For ZrGeO4 (I4_1/a), the aim is an in-plane stress of -9.13 GPa, within 0.90 GPa. The question is what biaxial strain in the (001) plane gets there, and rigid-ion Morse calculations in LAMMPS answer it. Not every setting is open to calculation. Runs can be carried out at -1.5, -0.75, +0.75 and +1.5 % only.

Starting at +0.75 %, the calculation gives 4.39 GPa. The result so far is too high, and physics points the way: more stretching needs more tensile stress. Moving accordingly to -1.5 % gives -9.69 GPa. That is within the tolerance, so the search ends after two runs.